## Target formation energy in crystals that contain lead: candidate search

Search among 8 crystals that contain lead for a formation energy of -0.85 eV/atom, within 0.07 eV/atom. Method: SevenNet-l3i5 in SevenNet, one candidate per run. Previously calculated volumes per atom of the candidates are as follows.

```
candidate	volume per atom (Å³)
SrHfTiPbO6 (Pmmm)	13.34
K2Pb3Bi (R-3m)	36.89
Pb5Te2S3 (R-3m)	30.23
ZrSnPb2O6 (I4mm)	14.69
SnPb3Te4 (Pm-3m)	34.84
BaCa2PbO (P4/mmm)	27.38
Ba3PbS2O10 (Cm)	18.19
Zn2Pb2Se3S (Pm)	27.34
```

Guide for the choice: in earlier results on crystals that contain lead, those with a larger volume per atom mostly had a higher formation energy. The search begins with SrHfTiPbO6, which gives -2.83 eV/atom. Below target. Pb5Te2S3, whose volume per atom is larger at 30.23 Å³, gives -0.48 eV/atom. By a linear estimate from the last two results, the target lies at about 27.57 Å³ in volume per atom. Next is BaCa2PbO (27.38 Å³): -1.41 eV/atom. In total, three runs were made. The wanted volume per atom was expected between 27.38 Å³ and 30.23 Å³, judging by the results and the rule that directed the search. The untried candidates all lie outside this range. The closest result belongs to Pb5Te2S3: -0.48 eV/atom.